Searching indium-doped crystals for a target change in volume per atom

Which of 14 indium-doped crystals has a change in volume per atom of 2.805 %, within 0.200 %? We calculate the change in volume per atom with PBE in GPAW 26.7.0, one candidate at a time.

The table lists the distance to the site's neighbours of every candidate, taken from earlier calculations.

| candidate | crystal structure | defect | mean distance to neighbours (Å) |
|---|---|---|---|
| Si7Sn | R3m | In-doped, cell of 32 atoms | 2.544 |
| SiGe11 | P3m1 | In-doped, cell of 48 atoms | 2.598 |
| TaSiC2 | P6_3mc | In-doped, cell of 32 atoms | 2.192 |
| ScSnSe2I | I-4m2 | In-doped, cell of 25 atoms | 3.073 |
| AlGa4As5 | R3m | In-doped, cell of 30 atoms | 2.630 |
| Al3Ga3Fe2 | P2/m | In-doped, cell of 32 atoms | 2.511 |
| Si3Ge | R-3 | In-doped, cell of 32 atoms | 2.653 |
| GeSn2Te2Se | P3m1 | In-doped, cell of 24 atoms | 3.202 |
| Si5Ge2Sn | R3m | In-doped, cell of 32 atoms | 2.551 |
| V2AlC | P6_3/mmc | In-doped, cell of 32 atoms | 2.865 |
| TiGeSn2Se8 | P-4 | In-doped, cell of 24 atoms | 2.626 |
| GeSiC2 | R3m | In-doped, cell of 28 atoms | 2.209 |
| Cd3Se2S | P-3m1 | In-doped, cell of 24 atoms | 2.839 |
| YNbSi2O8 | I-4 | In-doped, cell of 24 atoms | 2.100 |

Among indium-doped crystals, earlier results show that a larger distance to the site's neighbours mostly goes with a smaller change in volume per atom. This guides the choice. We start with In-doped Si7Sn. Its change in volume per atom comes out as −0.313 %. Since the value is too low, we choose In-doped TaSiC2, whose distance to the site's neighbours is smaller at 2.192 Å. Its result is 2.722 %. This crystal is the one the search looks for, and the search ends after two runs.